**Finding a crystal with a chosen effective electron mass among crystals of space group Cm**

Which of 11 crystals of space group Cm has an effective electron mass of 1.441 mₑ, within 0.010 mₑ? We calculate the effective electron mass for one candidate at a time. Each run uses PBEsol in Quantum ESPRESSO 7.5. We start from known values. The table shows the minimum direct gap of each candidate, taken from earlier calculations.

```
candidate    minimum direct gap (eV)
Mg3ZnO4                          2.4
Sc2AlGaS6                        0.8
YScGa4N6                         2.7
TaNbAl2O8                        3.9
MgPb3Se2S2                       1.0
MgZnPb3Te5                       0.5
Ga5InP6                          1.1
AlInBN3                          1.7
YSc4In2N7                        0.8
YInN2                            1.3
Ga3In2As3P2                      0.4
```

Among crystals of space group Cm, a larger minimum direct gap mostly goes with a larger effective electron mass. This is known from earlier results. It guides the choice of candidates. We begin with Ga3In2As3P2, which gives 0.032 mₑ. This is too low. So we pick a crystal with a larger minimum direct gap: TaNbAl2O8, with 3.9 eV. It gives 1.442 mₑ. The result is close enough to the target. This crystal is the answer.